Runs with PBEsol in the unnamed plane-wave code are used to find the uniaxial strain along z at which BN (wurtzite) reaches a band gap of 4.95 eV. A deviation of up to 0.01 eV is accepted. The settings available for runs are -3, -2.4, -1.8, -1.2, -0.6 and 0 %, and no others.

At −0.6 %, the first run yields 4.98 eV. This is too high. One run does not show which way to go. A second run at −1.2 % gives 5.00 eV. A straight line through the last two runs reaches the target at about +0.30 %. The nearest available setting is 0 %. It gives 4.96 eV. The result lies within the tolerance. No further runs are needed.